Out of 12 crystals of space group C222, we want the one with a band gap of 1.655 eV within 0.300 eV. The band gap comes from GLLB-SC calculations in GPAW, done candidate by candidate. We did not relax the structures again here. They come from an earlier relaxation with PBE. Each candidate's mean atomic mass is known in advance and given below.

```
candidate     mean atomic mass (u)
Si2SnO6                       30.1
ZrSi2O6                       27.0
Ti2CO6                        22.6
Si2GeO6                       25.0
Ga6P5N                        48.9
Ga3AsP2                       57.7
Y2TaNbO8                      48.3
TiSi2O6                       22.2
ZrGe3O8                       36.4
MgZn4CdSe2S4                  57.0
Ti2SnO6                       34.5
HfSi2O6                       36.7
```

For crystals of space group C222, earlier results show a band gap that is mostly smaller where the mean atomic mass is higher. We let this guide which candidate to try. First up is Ti2SnO6, with a result of 6.136 eV. The result is above the target. We move to a higher mean atomic mass and pick MgZn4CdSe2S4 (57.0 u), which gives 2.896 eV. That is too high, so next we take a crystal with a higher mean atomic mass: Ga3AsP2, whose mean atomic mass is 57.7 u. It gives 1.889 eV. That is within the tolerance, so this is the crystal we were looking for.